The aim is to find the biaxial strain in the (001) plane at which W3Mo5N8 (Cm) has a volume per atom of 10.02 Å³ to within 0.03 Å³. Each run is an r2SCAN calculation in VASP 6.6.1. The accessible settings are limited to -2, -1, 0, +1 and +2 %.

Starting from 0 % gives 10.17 Å³. The current value is too high. It is known that stretching a crystal usually gives it more volume. Accordingly, -2 % comes next and yields 9.90 Å³.

The last two runs, joined by a straight line, point to about -1.1 %. At -1 %, the nearest setting available, the result is 10.03 Å³. That matches the target of 10.02 Å³ within the tolerance, and the search stops here.